# Finding a crystal with the wanted minimum direct gap among crystals that contain fluorine

Which of these 12 crystals that contain fluorine has a minimum direct gap of 7.223 eV, within 0.200 eV? I calculated the minimum direct gap with LDA in SIESTA 5.4.2, one candidate at a time. Earlier calculations already give the formation energy for all candidates. Here they are:

| candidate | structure | formation energy (eV/atom) |
|---|---|---|
| BiTeF | P6_3mc | -1.1907 |
| GaHF2 | P4/mmm | -1.8432 |
| SnPbF4 | P4/nmm | -2.5717 |
| MgCd2F6 | P-3m1 | -2.9181 |
| SrF2 | Pnma | -4.3717 |
| Sr2YTaF12 | C222 | -4.1033 |
| CsBrF | I4/mmm | -2.2968 |
| TiSnF6 | Fm-3m | -3.2257 |
| Ge2OF5 | C2/m | -2.4162 |
| LiZnF3 | Pnma | -2.8182 |
| RbZnF3 | cubic perovskite | -2.9197 |
| BaZnAsF | P4/nmm | -2.0721 |

Earlier results for crystals that contain fluorine show that those with a higher formation energy mostly have a smaller minimum direct gap. I used this to guide the choice.

I began with LiZnF3 and got 4.408 eV.

Too low. I moved to Sr2YTaF12, whose formation energy is lower at -4.1033 eV/atom, and got 4.538 eV.

To bring the value up I chose SrF2, with a lower formation energy (-4.3717 eV/atom). It gives 7.359 eV.

That is close enough to 7.223 eV, so the search ends with this crystal.